Here the search runs over 13 crystals that contain silver, seeking a density of 16.818 g/cm³ within 0.200 g/cm³. We compute one candidate at a time, with optB88-vdW in CP2K 2026.2. The candidates and their known mean atomic masses are as follows.

```
candidate              mean atomic mass (u)
AgBiO2 (R-3m)                         87.21
MgGaAgPt (F-43m)                      99.24
LiAg2PS4 (I-42m)                      47.74
Ag2SnPbI6 (P4/m)                     130.31
RbAg2PS4 (I-42m)                      57.55
LiAgF2 (P4/mmm)                       38.20
InAgAsCl (I2_12_12_1)                 83.27
AgPt2 (I4/mmm)                       166.01
CuAgF2 (P4/mmm)                       52.35
Cs2ScAgCl6 (Fm-3m)                    63.13
BaAgBi (P6_3/mmc)                    151.39
MgAg2 (P6_3/mmc)                      80.02
Al5AgWMo (P4/mmm)                     65.32
```

Among crystals that contain silver, a higher mean atomic mass has mostly gone together with a higher density in earlier results, and we use this to choose.

The search begins with MgGaAgPt, which gives 9.779 g/cm³. To bring the value up, we pick AgPt2, whose mean atomic mass of 166.01 u is higher. This yields 16.754 g/cm³. The search is therefore over: this crystal meets the requirement.